TiS2 (CdI2 type): the biaxial strain in the (0001) plane that gives a chosen Fermi velocity

For TiS2 (CdI2 type), the biaxial strain in the (0001) plane is sought at which the Fermi velocity equals 3.0 ×10⁵ m/s to within 0.1 ×10⁵ m/s. The runs use PBE+D3(BJ) in VASP. Calculations can be done at -3, -1.5, 0 and +1.5 % and at no other setting.

The first run, at -1.5 %, gives 3.7 ×10⁵ m/s. This is too high, and one run does not show which way to go, so a second run is made at -3 %. It gives 4.2 ×10⁵ m/s. A straight line through the two latest results crosses the target near +0.6 %. The closest available setting is 0 %, and it yields 3.3 ×10⁵ m/s. A linear estimate from the last two runs puts the target at about +1.0 %. The nearest available setting, +1.5 %, gives 3.0 ×10⁵ m/s. The result lies close enough to 3.0 ×10⁵ m/s, so the search stops after four runs.

The following table gives each of these runs in order of execution.

| strain (%) | mean Fermi velocity (×10⁵ m/s) |
|---|---|
| -1.5 | 3.7 |
| -3 | 4.2 |
| 0 | 3.3 |
| 1.5 | 3.0 |